**Finding the pressure that gives ZnTe (zinc blende) a wanted entropy at 298 K**

The question here is which pressure gives ZnTe (zinc blende) an entropy at 298 K of 39.66 J/(K·mol of atoms), within 0.06 J/(K·mol of atoms). We calculate the entropy at 298 K with PET-OMAD-S, using UPET 0.3.1. Our runs are limited to the settings 0, 1.5, 3 and 4.5 GPa.

We start at 0 GPa and obtain 40.91 J/(K·mol of atoms). I start at one end of the range, and the result is too high. This leaves settings on one side only. With 3 GPa, the value becomes 39.95 J/(K·mol of atoms). The last two runs suggest, by a straight line, that the target lies at about 3.9 GPa. We therefore run at 4.5 GPa, the closest available choice, and get 39.63 J/(K·mol of atoms). The result falls within the tolerance, so no further run is needed.